**Finding a target volume per atom among crystals that contain scandium**

The question was which of 13 crystals that contain scandium had a volume per atom of 26.0 Å³, within 1.0 Å³. We calculated the volume per atom one candidate at a time, with PBE in the unnamed code. Each candidate came with a known mean atomic mass, shown below.

| candidate | structure | mean atomic mass (u) |
|---|---|---|
| Sc4Ta | P6/mmm | 72.2 |
| ScBi | zinc blende | 127.0 |
| ScH | rock salt | 23.0 |
| Sc4Al | I4/m | 41.4 |
| ScB2N3 | P-62m | 18.1 |
| Ba3Sc | Cu3Au type | 114.2 |
| ScHf2 | P6/mmm | 134.0 |
| Sc4Mo | Im-3m | 55.2 |
| ScBSbP3 | Cmmm | 45.1 |
| ScAl7N8 | Fmm2 | 21.6 |
| Sc3H | Cu3Au type | 34.0 |
| ScIn4 | Pm-3m | 100.8 |
| ScOs3 | Pm-3n | 153.9 |

The choice followed earlier results for crystals that contain scandium. In these, the volume per atom was mostly larger where the mean atomic mass was higher.

A first calculation on Sc4Al gave a volume per atom of 22.5 Å³. Below the target. A crystal with a higher mean atomic mass was needed. We took Sc4Mo (55.2 u), which gave 25.7 Å³. This was the one. It met the target of 26.0 Å³, and the search ended after two runs.